Candidates: 16 crystals that contain lead. Target Young's modulus 64.6 GPa ± 7.0 GPa. One calculation per candidate, GFN1-xTB, tblite 0.8.0. Mean nearest-neighbour distance for each candidate, from earlier calculations:

| candidate | structure | mean nearest-neighbour distance (Å) |
|---|---|---|
| HfSi4PbN8 | R3m | 1.9103 |
| Si4Ge6SnPb | Cm | 2.4832 |
| Si4Ge6SnPb | P1 | 2.4811 |
| Ge4Sn3Pb | Amm2 | 2.6551 |
| ZnPb3Se4 | R-3m | 2.9043 |
| Ru3PbO8 | C2/m | 1.9253 |
| Ge11Pb | P3m1 | 2.5236 |
| Si5Ge3PbC3 | P3m1 | 2.1167 |
| Ru3PbO8 | Cmmm | 1.9513 |
| Ge7Pb | I-42m | 2.5331 |
| Si2Ge3Sn6Pb | C2 | 2.6400 |
| Mo6PbSe4S4 | P-1 | 2.6005 |
| Si4Ge6SnPb | C2 | 2.4956 |
| Si6SnPb | P-42m | 2.4823 |
| HfSi4PbN8 | P1 | 1.7941 |
| Si5PbN8 | I-4 | 1.7901 |

Among crystals that contain lead, those with a larger mean nearest-neighbour distance have mostly had a lower Young's modulus in earlier results, so the search uses mean nearest-neighbour distance as a guide. Start with Si2Ge3Sn6Pb: 51.1 GPa. To bring the result up, Ge11Pb is calculated next, with a smaller mean nearest-neighbour distance of 2.5236 Å. It gives 66.6 GPa. This crystal fits. No further candidates checked.